Among 14 crystals that contain niobium, which one has a mean nearest-neighbour distance of 2.63 Å? The tolerance is 0.02 Å. Candidates are calculated one after another with PBEsol in VASP.

The known mean atomic mass of each candidate is given in the following table.

| candidate | structure | mean atomic mass (u) |
|---|---|---|
| TiTa2NbSi4 | Pmm2 | 76.88 |
| BaSr4Ta2Nb2O15 | P3m1 | 53.15 |
| NbGaO2 | R-3m | 48.66 |
| Y2TaNbO8 | C222 | 48.30 |
| TaNb7P8 | Fmm2 | 67.44 |
| Zr2TiNbSi8 | Amm2 | 45.66 |
| Ti3Nb2WN6 | Cmmm | 49.77 |
| Nb4CN3 | Imm2 | 53.21 |
| ZrHfNb2Si8 | Imm2 | 56.68 |
| TaNbAs2O10 | Pm | 41.69 |
| CsKNb2O6 | P4/mmm | 45.38 |
| BaNbAl2O6 | I-42m | 38.02 |
| Ta3Nb2C5 | C2/m | 78.87 |
| TaNb3C4 | Pm-3m | 63.46 |

For crystals that contain niobium, earlier results link the mean atomic mass and the mean nearest-neighbour distance. Where the mean atomic mass is higher, the mean nearest-neighbour distance is mostly larger. This guides the selection.

The search begins with Ti3Nb2WN6, which gives a mean nearest-neighbour distance of 2.14 Å. The result falls short of the target. So we choose TiTa2NbSi4, whose mean atomic mass is higher at 76.88 u. Its result is 2.62 Å. This is the crystal that was looked for. No further candidates need to be checked.